For Ca3FeCu2O6 (P4/mmm), we look for the biaxial strain in the (001) plane giving a mean nearest-neighbour distance of 2.070 Å, accepting results within 0.001 Å. The calculations use PBEsol in VASP 6.6.1. The permitted settings are fixed at 0, +0.5, +1 and +1.5 %, and no other values can be requested.

A first calculation at 0 % returns 2.045 Å. At this point the result is too low. It is known that stretching a crystal usually moves its atoms apart, so the search moves to +0.5 %, obtaining 2.053 Å. The last two runs, joined by a straight line, point to about +1.56 %. Running at the nearest available setting, +1.5 %, gives 2.070 Å. The result is close enough to 2.070 Å, and the search stops here after three runs.